Which strain along [0001] under uniaxial stress brings the transverse strain of AlGaSbAs (R3m) to -0.20 %, within 0.04 %? Calculations with PBEsol, done in VASP, settle this. Only the settings -2, -1, +1 and +2 % can be computed.

Run 1 is at -1 %. It gives 0.21 %.

The value so far is too high. Since a crystal that is stretched in one direction usually shrinks across it, the next setting is +1 %. It gives -0.20 %. The target -0.20 % is met within the tolerance. The search ends here.